### A target band gap among crystals that contain magnesium

This section searches 15 crystals that contain magnesium for a band gap of 0.555 eV, with a tolerance of 0.100 eV. Each candidate is calculated in turn with PBE using VASP 6.6.1. Earlier calculations provide the mean nearest-neighbour distance for all candidates. These values are collected below.

```
candidate   structure  mean nearest-neighbour distance (Å)
Mg2Cd4SeS5       P3m1                                2.528
Mg2TlCd         F-43m                                3.171
MgNi        CsCl type                                2.640
LiMgVO4          Cmcm                                1.809
BaSrMgWO6       F-43m                                2.145
Mg5ZnSe6         Cmmm                                2.726
MgCd2Sn3O6       P3m1                                2.202
Mg4SnTeSe4        R3m                                2.811
LiMgH3            R3c                                1.923
Mg3ZnO4        P4/mmm                                2.124
Mg14SiAs         Amm2                                3.013
MgFe4NiO8         R3m                                1.954
Mg2HfTiO6         R3m                                1.939
Ca3Mg3N4         P2/m                                2.142
BaMg2Al2           Cm                                2.941
```

For crystals that contain magnesium, earlier results indicate that the mean nearest-neighbour distance and the band gap mostly move in opposite directions: a larger mean nearest-neighbour distance tends to accompany a smaller value of band gap. The choice of candidates follows this.

The calculation for Mg2HfTiO6, taken first, yields 2.029 eV.

Too high a value calls for a larger mean nearest-neighbour distance, so Mg2Cd4SeS5 (2.528 Å) follows. It gives 1.454 eV.

To bring the value down, the next candidate is Mg4SnTeSe4, with a larger mean nearest-neighbour distance of 2.811 Å. Its result is 0.490 eV.

The crystal therefore meets the requirement, and no further candidate is examined.